The task is to find, among 11 crystals that contain chlorine, a crystal whose refractive index is 1.73 within 0.02. Each candidate is calculated in turn with PBE, using Quantum ESPRESSO 7.5. The crystal structures had been relaxed beforehand with PBEsol.

Earlier calculations have provided the band gap for every candidate. These are collected in the following table.

\begin{tabular}{lrr}
\hline
candidate & structure & band gap (eV) \\
\hline
Cs2AgSbCl6 & Fm-3m & 1.226 \\
RbKPtCl6 & F-43m & 1.796 \\
K2PtCl6 & Fm-3m & 1.747 \\
AgCl & rock salt & 0.906 \\
K4IBr2Cl & I4/mmm & 3.983 \\
NaAgCl2 & P4/mmm & 1.326 \\
CsKAgSbCl6 & F-43m & 1.202 \\
Na2TiCl6 & Fm-3m & 1.978 \\
Ca3PCl3 & Pm-3m & 1.753 \\
Cs2TeCl6 & Fm-3m & 2.631 \\
Cs2BrCl & Heusler & 5.008 \\
\hline
\end{tabular}

Previous results for crystals that contain chlorine suggest that a larger band gap generally accompanies a lower refractive index. The choice of candidate is guided by this.

1. We begin with Cs2TeCl6, and its refractive index is found to be 1.83.
2. That is too high, so we turn to a crystal with a larger band gap: K4IBr2Cl, whose band gap is 3.983 eV. It gives 1.72.

This crystal is therefore the one we wanted, found after two runs.